Search among crystals of space group C2/m for a target effective hole mass

Objective: identify which of 11 crystals of space group C2/m has an effective hole mass of 1.23 mₑ, within 0.07 mₑ. The effective hole mass is calculated for one candidate at a time with PBEsol in the unnamed code.

Values of minimum direct gap for all candidates are available from earlier calculations and are given in the table.

```
candidate   minimum direct gap (eV)
Si3GeO8                        3.86
Cu2Ag2TeO6                     0.68
ZrIn2F6                        3.09
HfCu2Se3                       0.55
Ga2HgSe2                       1.01
Sr2Sb2S3O2                     1.09
TlCu7O4                        0.48
LiNbO3                         3.75
K2WO4                          4.77
ThTi2O6                        3.27
Sc4Al3N7                       1.18
```

The choice is guided by earlier results for crystals of space group C2/m: in these, the effective hole mass is mostly larger where the minimum direct gap is larger.

The search begins with TlCu7O4, which gives 0.36 mₑ.

To raise the result, Sc4Al3N7 is chosen, whose minimum direct gap is larger (1.18 eV). Its value is 0.44 mₑ.

The value is too low. ThTi2O6, with its larger minimum direct gap of 3.27 eV, is calculated next and yields 1.26 mₑ.

This crystal is the one sought, and the search ends.